## A screen of crystals of space group I-4 by band gap

This page records a search among 8 crystals of space group I-4 for a band gap of 0.77 eV (tolerance 0.07 eV). Each candidate was calculated individually with HSE06 as implemented in VASP. Values of the formation energy from earlier calculations are available for all candidates and are shown in the table.

```
candidate    formation energy (eV/atom)
SiSnPb2P4                          0.07
CuAgHgSiS4                        -0.46
Lu4GeSnTe2                        -0.64
NaAl2AgSe4                        -0.97
AlAg2BSe4                         -0.46
CuAgHgSiTe4                       -0.22
CuAgHgSiSe4                       -0.39
Cu2ZnSnSe4                        -0.53
```

Earlier results for crystals of space group I-4 show that those with a higher formation energy mostly have a smaller band gap. This tendency guides the choice of the next candidate.

1. The value obtained for CuAgHgSiS4, the starting candidate, is 1.57 eV.
2. The value lies above the target. CuAgHgSiTe4, whose formation energy is higher at -0.22 eV/atom, is therefore calculated next and gives 0.71 eV.

This is the crystal that was looked for, and the search concludes after two runs.